# A search of films that contain zirconium for a given density of states near the Fermi level

Which of 13 films that contain zirconium has a density of states near the Fermi level of 0.70 states/eV per atom, within 0.04 states/eV per atom? To find out, the density of states near the Fermi level was calculated for one candidate after another with PBE in VASP 6.6.1. The following table shows the mean nearest-neighbour distance of each candidate, which was obtained in earlier calculations.

| candidate | crystal structure | film | mean nearest-neighbour distance (Å) |
|---|---|---|---|
| ZrWN2(11-20) | P-6m2 | 5.5 Å | 2.1243 |
| Sc4Zr2Al3(11-20) | – | 7 Å, Zr at the surface | 2.9006 |
| ZrWTe8(100) | P422 | 13.2 Å | 2.8679 |
| ZrTiSi2Ge2(100) | C2 | 8.8 Å | 2.5781 |
| ZrSi2(001) | – | 9 Å, Zr at the surface | 2.5401 |
| ZrTaB2(10-10) | R-3m | 3.9 Å | 2.1828 |
| Zr2NiP(010) | P2_1/m | 3.6 Å | 2.4280 |
| ZrHfGe2(100) | Pmmn | 6.0 Å | 2.7428 |
| ZrN(001) | rock salt | 6.9 Å | 2.2326 |
| ZrNbZn2(010) | Amm2 | 6.3 Å | 2.6273 |
| ZrAlNi(10-10) | P-62m | 11.9 Å | 2.5574 |
| ZrVSi(001) | P4/nmm | 14.5 Å | 2.5990 |
| ZrNbSi2(11-20) | R-3m | 7.4 Å | 2.5427 |

Earlier results for films that contain zirconium show that those with a larger mean nearest-neighbour distance mostly have a higher density of states near the Fermi level, and this was used to guide the choice of candidates.

1. For the first candidate, ZrTaB2(10-10), the density of states near the Fermi level is 0.49 states/eV per atom.
2. Since the result is too low, I moved to ZrN(001), whose mean nearest-neighbour distance is larger at 2.2326 Å, and this gives 0.33 states/eV per atom.
3. This is further from the target than before, despite the mean nearest-neighbour distance of ZrN(001), so the mean nearest-neighbour distance alone cannot guide the search. I carried on nonetheless. Since the result is too low, I moved to ZrSi2(001), whose mean nearest-neighbour distance is larger at 2.5401 Å, and this gives 0.38 states/eV per atom.
4. As this is too low, a crystal with a larger mean nearest-neighbour distance was needed, and ZrHfGe2(100), at 2.7428 Å, gives 0.76 states/eV per atom.
5. Based on a straight line through the last two results, the mean nearest-neighbour distance needed is about 2.7108 Å. The closest remaining candidate is ZrNbZn2(010) (2.6273 Å), giving 1.08 states/eV per atom.
6. For ZrNbZn2(010) the value went the wrong way, which shows that the mean nearest-neighbour distance does not decide everything. The search carries on from here. Since the result is too high, I moved to ZrNbSi2(11-20), whose mean nearest-neighbour distance is smaller at 2.5427 Å, and this gives 0.68 states/eV per atom.

As this falls within the tolerance, this crystal is the one sought, and no further crystals were examined.